Value of pressure giving a required volume per atom for SnSeS (P3m1)

The volume per atom of SnSeS (P3m1) is to reach 23.283 Å³, within 0.050 Å³, by choice of the pressure. Runs use PBE+D3(BJ) in VASP. The settings open to calculation are 0, 0.5, 1 and 1.5 GPa, and no others.

First run at 0 GPa: 24.039 Å³. The current value is too high. It is known that pressure lowers the volume per atom. The next setting is therefore 0.5 GPa, giving 23.641 Å³. By a straight line through the last two runs, the target lies near 0.95 GPa. At 1 GPa, the nearest available setting, the result is 23.305 Å³. The result is within the tolerance, and the search stops.